# Finding the biaxial strain in the (001) plane that gives Li2O (antifluorite) a chosen volume per atom

At which biaxial strain in the (001) plane does the volume per atom of Li2O (antifluorite) reach 8.33 Å³, within 0.03 Å³? Calculations with PBEsol in Quantum ESPRESSO 7.5 answer this. Runs are possible at -2, -1, 0, +1 and +2 %, and not at any setting in between.

The search starts at 0 %, with a result of 8.02 Å³.

It is known that stretching a crystal usually gives it more volume. As the value obtained so far is too low, the search moves to +2 %, and the result there is 8.31 Å³. The result lies within the tolerance, and the search stops here.